We have 11 crystals of space group Cm, and we want to find one with a band gap of 0.81 eV, within 0.09 eV. The band gap is calculated with rSCAN in VASP 6.6.1, one candidate at a time. The atomic positions and cell shapes come from an earlier relaxation with PBE.

The following table gives the mean atomic mass of each candidate. These values are known before the search begins.

| candidate | mean atomic mass (u) |
|---|---|
| Al2In3BAs6 | 72 |
| ZrHfN2 | 74 |
| Cd4HgTe3S2 | 110 |
| Al2In3BN6 | 41 |
| MgZn5Se6 | 69 |
| MgIn2Cd2SiO8 | 45 |
| Si3Ge5Sn2 | 68 |
| LaLuY2O6 | 59 |
| Ga2In3Sb2P3 | 82 |
| AlInO3 | 38 |
| AlGa2P2N | 40 |

When we choose among the candidates, a pattern from earlier results helps. In crystals of space group Cm, those with a higher mean atomic mass mostly have a smaller band gap.

To begin, we calculate Al2In3BAs6 and obtain a band gap of 0.23 eV. Too low. So the next pick has a lower mean atomic mass. LaLuY2O6, with 59 u, gives 4.07 eV. From a straight line through the two most recent results, we aim for a mean atomic mass of about 70 u. The nearest candidate left is MgZn5Se6, at 69 u, and the calculation gives 1.86 eV. The search has now run its course without finding the crystal it was looking for. Based on the results and the rule we followed, the mean atomic mass of that crystal should lie between 69 u and 72 u. The remaining candidates all lie outside this range. For reference, the closest result was that of Al2In3BAs6, at 0.23 eV.